**Finding the pressure at which ScAlGa2O6 (Cm) reaches a target density**

Finding the pressure at which the density of ScAlGa2O6 (Cm) is 4.915 g/cm³, within 0.020 g/cm³, took several PBE calculations in VASP, which I describe below. I should add that I can only run the calculations at 0, 2.5, 5 and 10 GPa and at nothing in between.

The first setting was 0 GPa, with a result of 4.740 g/cm³. The value so far was too low, and since pressure raises the density, the next setting had to lie on the side that corrects this. I chose 2.5 GPa, which gave 4.829 g/cm³. Drawing a straight line through the last two results puts the target at roughly 4.9 GPa. The closest setting I could use was 5 GPa, and there the result was 4.910 g/cm³. Since this lies within the tolerance, the search was complete after three runs.